**Locating a target elastic constant C44 among crystals that contain strontium**

Among 9 crystals that contain strontium, one with an elastic constant C44 of 20.6 GPa, within 3.0 GPa, is sought. Candidates are calculated one at a time with PBEsol in Quantum ESPRESSO. The table below lists the volume per atom of every candidate, taken from earlier calculations.

```
candidate                   volume per atom (Å³)
SrIn2H2 (P-3m1)                           18.709
SrHfO3 (cubic perovskite)                 13.843
Sr2ScTaO6 (P4/mmm)                        13.154
SrTi2PbO6 (Fm-3m)                         11.926
SrHfS3 (cubic perovskite)                 23.873
SrHfSe3 (cubic perovskite)                27.407
SrSnO3 (cubic perovskite)                 13.401
Sr2N (R-3m)                               28.571
SrZrAl2O6 (P4/mmm)                         9.929
```

For crystals that contain strontium, earlier results show that a larger volume per atom mostly goes with a lower elastic constant C44, and this guides the choice. The search starts with SrZrAl2O6, which gives 147.7 GPa. Since the result is too high, Sr2N is taken next, with its larger volume per atom of 28.571 Å³. It gives 2.4 GPa. A straight line through the two latest results suggests a volume per atom near 26.236 Å³. The remaining crystal closest to it is SrHfSe3 (27.407 Å³), with a result of 22.2 GPa. The result meets the target of 20.6 GPa within the tolerance, so this is the crystal sought.